The aim of this series is to determine at which pressure the lattice parameter c of CaClF (P4/nmm) reaches 6.600 Å, within 0.010 Å. Calculations with r2SCAN in VASP are used to answer this. It should be noted that results can be obtained only at 0, 2, 4 and 6 GPa.

The initial run was made at 0 GPa and produced 6.847 Å.
It is established that pressure usually shortens the lattice parameters. Given that the value so far is too high, the next setting to examine is 2 GPa, and its result is 6.737 Å.
A linear estimate from the last two results places the target at about 4.5 GPa. The run was made at 4 GPa, the closest setting available, and yielded 6.661 Å.
On a straight-line estimate through the last two results, the target lies at about 5.6 GPa. The next run was therefore made at 6 GPa, the nearest possible setting, and gave 6.600 Å.
The tolerance is met, and the search is accordingly closed.